The question considered here is at which strain along [110] under uniaxial stress the volume per atom of SnO2 (rutile) reaches 12.08 Å³, to within 0.01 Å³. It is answered by calculations with PET-MAD-S 1.6 in UPET. The available settings are restricted to -0.8, 0, +0.8 and +1.6 %, and no intermediate values can be computed.

The first run, at +0.8 %, gives 12.16 Å³. At this stage the result is too high. It is known that stretching a crystal usually gives it more volume, and the search therefore moves to 0 %, where the value is 12.09 Å³. This result agrees with the target of 12.08 Å³ within the tolerance, and the search ends after two runs.